Finding the strain along [1-100] under uniaxial stress that gives Zn3GaInO6 (R3m) a chosen volume per atom

The question was at which strain along [1-100] under uniaxial stress the volume per atom of Zn3GaInO6 (R3m) reached 12.106 Å³, within 0.007 Å³. We answered it with PET-OMat-S+D3(BJ) calculations in UPET. We could run the calculations at 0, +1.2, +2.4 and +3.6 % and at no other settings.

The first run was at 0 %. It gave 12.061 Å³.

We had a value that was too low. The physics was clear: stretching a crystal usually gives it more volume. So +1.2 % came next. Its result was 12.104 Å³.

That fell within the tolerance. No further run was needed.